Identifying, among crystals that contain aluminium, a crystal with a specified minimum direct gap

Among 9 crystals that contain aluminium, a crystal is sought with a minimum direct gap of 1.762 eV, within a tolerance of 0.100 eV. The minimum direct gap of each candidate is calculated in turn with r2SCAN+rVV10, using VASP 6.6.1. The crystal structures had been relaxed beforehand with PBE. Known values of the mean atomic mass for all candidates are collected in the table below.

| candidate | mean atomic mass (u) |
|---|---|
| YAlO3 (cubic perovskite) | 33 |
| ScAlN2 (I4_1/amd) | 25 |
| Al3InP4 (Amm2) | 40 |
| YAlO3 (I4/mcm) | 33 |
| ScAl2InN4 (Pm) | 34 |
| ScAlO3 (Cc) | 24 |
| Al3InSb4 (Amm2) | 85 |
| Al3InAs4 (Amm2) | 62 |
| InAlN2 (I-42d) | 42 |

Previous results for crystals that contain aluminium indicate that the minimum direct gap is mostly smaller where the mean atomic mass is higher. This relation informs the selection.

The first calculation, for Al3InSb4, gives a minimum direct gap of 1.081 eV.

Since the value falls short of the target, the next candidate should have a lower mean atomic mass. The choice falls on Al3InAs4 (62 u), which gives 1.477 eV.

The last two results, joined by a straight line, point to a mean atomic mass of about 45 u. This is best matched among the remaining candidates by InAlN2 (42 u), for which the value is 1.693 eV.

Accordingly, this is the crystal that was looked for, and no further candidates need be examined.